Sheets that contain hafnium with a specified ionisation energy

Problem: which of 10 sheets that contain hafnium has an ionisation energy of 6.477 eV within 0.040 eV? The ionisation energy is calculated one candidate at a time with r2SCAN in VASP 6.6.1. The atomic positions and cell shapes come from an earlier relaxation with PBEsol. Values of band gap for the candidates, from earlier calculations:

| candidate | band gap (eV) |
|---|---|
| Zr2Hf4Se7S5 | 0.986 |
| Hf3Se5S | 1.210 |
| Hf3SnS8 | 0.494 |
| ZrHf2Se2S4 | 1.089 |
| ZrHf2S6 | 1.469 |
| Zr3HfSe6S2 | 0.731 |
| HfSn3S8 | 1.301 |
| Zr2HfSnO8 | 3.377 |
| HfPtS4 | 1.092 |
| Hf2SnS6 | 1.424 |

In earlier results for sheets that contain hafnium, the ionisation energy mostly rises with the band gap: a larger band gap goes with a higher ionisation energy. The candidates are chosen accordingly.

Run 1: ZrHf2Se2S4, 6.185 eV. Too low. Next: Hf2SnS6, with a larger band gap (1.424 eV). Result: 6.840 eV. A linear estimate gives about 1.238 eV for the band gap required. Among the candidates not yet calculated, Hf3Se5S is closest at 1.210 eV. Its result is 6.709 eV. The result exceeds the target. The next candidate has a smaller band gap: HfPtS4 (1.092 eV), giving 6.259 eV. The closest result, 6.259 eV, belongs to HfPtS4. According to the results and the rule that guided the search, the wanted crystal should have a band gap of at least 1.092 eV and at most 1.210 eV. Since no untried candidate lies in this range, the search ends here, after four runs.